The density of ScAlN2 (P4/mmm) as a function of biaxial strain in the (001) plane

At what biaxial strain in the (001) plane is the density of ScAlN2 (P4/mmm) equal to 4.07 g/cm³, within 0.01 g/cm³? We settle this with SCAN calculations in VASP. Calculations can be done at -2.4, -1.2, 0, +1.2 and +2.4 % and at no other settings.

Our first calculation is at 0 %, and it gives 4.14 g/cm³.
We are too high at the moment. Recall that stretching a crystal usually lowers its density. Following that, we try +2.4 % next, which gives 4.01 g/cm³.
Drawing a straight line through the last two results, we expect the target at about +1.3 %. At +1.2 %, the nearest setting we can use, the result is 4.07 g/cm³.
This lands close enough to 4.07 g/cm³, and we stop.